The biaxial strain in the (001) plane that gives ZrCS (C2/m) a chosen strain normal to the plane

This entry finds the biaxial strain in the (001) plane at which the strain normal to the plane of ZrCS (C2/m) reaches 1.4 %, within 0.1 %. Calculations with PBE in CP2K supply each value. Runs are possible at -2, -1, +1 and +2 % only.

At +2 %, the first calculation gives -1.3 %. The current value is too low. It is known that a crystal that is stretched in a plane usually gets thinner across it. This points the search to -1 %, and the run there gives 0.7 %.

A linear estimate from the last two runs puts the target near -2.0 %. The run at -2 %, the closest setting available, gives 1.5 %. This meets the target of 1.4 % within the tolerance, so no further run follows.